The question was which of 12 crystals that contain titanium reaches a volume per atom of 13.142 Å³ within 0.200 Å³, and we answered it by calculating one candidate at a time with PBEsol in the unnamed plane-wave code.

The mean atomic mass, already known for every candidate, is listed below.

| candidate | structure | mean atomic mass (u) |
|---|---|---|
| ZrTi3C4 | Cmmm | 35 |
| TiWSiC3 | P3m1 | 49 |
| TiTaAlC | P6_3mc | 67 |
| HfTi2SiO8 | Pm | 36 |
| Ti4Ni3RuSi4 | Pm | 48 |
| TiNb5Co8Ag2 | P2/m | 75 |
| BaCaTi2O6 | P4/mmm | 37 |
| Ba4Zr3TiO12 | P4/mmm | 53 |
| TiMo3 | Fm-3m | 84 |
| TiCo | WC type | 53 |
| ZrTiCo2Bi2 | P-4m2 | 112 |
| Ti3Pb2O8 | C2/m | 53 |

In earlier results for crystals that contain titanium, the volume per atom was mostly larger where the mean atomic mass was higher. The search uses this as a guide.

We started with ZrTi3C4, which gives 10.636 Å³.

Since the result is too low, we chose TiTaAlC, whose mean atomic mass is higher at 67 u, and obtained 13.816 Å³.

The value is above the target, and the next candidate therefore has a lower mean atomic mass. For Ba4Zr3TiO12, with 53 u, the result is 14.117 Å³.

The result for Ba4Zr3TiO12 moved away from the target, against the rule of thumb, so the mean atomic mass is clearly not all that counts. We continued the search nonetheless. Since the result is too high, we chose Ti4Ni3RuSi4, whose mean atomic mass is lower at 48 u, and obtained 13.167 Å³.

This lies within the tolerance around the target of 13.142 Å³, so this crystal is the one sought, found after four runs.